Question: what biaxial strain in the (010) plane gives Bi2Se3 (Pnma) a band gap of 0.816 eV, within 0.007 eV? The runs below use PBE+D3(BJ) as implemented in VASP. Available settings: -2.4, -1.6, -0.8 and 0 %. Calculations at other settings are not possible.

My first run is at 0 %. It gives 0.864 eV.
My first run used the setting at one end of the range, and its result came out too high. That leaves only settings on one side, so I ran -1.6 % next, which gives 0.772 eV.
The linear estimate from the last two runs is about -0.83 %. I run the closest setting, -0.8 %, and get 0.819 eV.
This meets the target within the tolerance, which ends the search after three runs.